Search over isotropic strain for LuCuSe2 (R-3m). Goal: shortest interatomic distance 2.738 Å ± 0.002 Å. Each run uses r2SCAN in the unnamed code. Runs are available only at -0.88, 0, +0.77, +0.96 and +1.06 %.

Starting at +1.06 %, the calculation gives 2.747 Å. The last result was too high. Given that stretching the lattice lengthens the bonds, +0.77 % is chosen next. It yields 2.737 Å. This meets the target of 2.738 Å within tolerance, so no further runs are needed.